**Adjustment of biaxial strain in the (0001) plane to meet an effective electron mass specification for CaZn2As2 (P-3m1)**

The task is to locate the biaxial strain in the (0001) plane at which CaZn2As2 (P-3m1) reaches an effective electron mass of 0.298 mₑ, with a tolerance of 0.002 mₑ. Calculations were done with r2SCAN in VASP 6.6.1. All geometries come from an earlier relaxation with PBEsol. Only the following settings can be checked: -3, -2, -1 and 0 %.

At 0 %, the starting point, the result is 0.204 mₑ. Too low at the extreme setting means every candidate left lies on one side of it. The next run uses -2 % and returns 0.302 mₑ. The runs at -2 % and 0 % fall on either side of the target. At -1 %, in between, the value is 0.297 mₑ. The result meets the target (0.298 mₑ) within tolerance. Search complete.